Among 11 crystals of space group R3m, which one reaches a minimum optical phonon frequency of 123.7 cm⁻¹, to within 5.0 cm⁻¹? Candidates are calculated one by one with r2SCAN in the unnamed plane-wave code.

Earlier calculations already give the volume per atom for every candidate. These values are collected in the following table.

```
candidate	volume per atom (Å³)
TaMoN	12.652
ZnPbTeSe	33.876
GeC	11.905
Si7Sn3	24.268
InBSbN	17.328
ZnTlAsSe	26.898
In4SbAsP2	28.690
AlGaCO	11.999
MgAlInO4	11.134
Cd2PCl	28.008
TiNbMoC2	12.160
```

Among crystals of space group R3m, the volume per atom and the minimum optical phonon frequency have mostly moved in opposite directions in earlier results: where the volume per atom is larger, the minimum optical phonon frequency is usually lower. The search uses this as a guide.

First candidate: Si7Sn3, with a minimum optical phonon frequency of 47.5 cm⁻¹. The value falls short, so I move to MgAlInO4, where the volume per atom is smaller (11.134 Å³). It gives 124.2 cm⁻¹. The search is complete after two runs, since this crystal is the one that was looked for.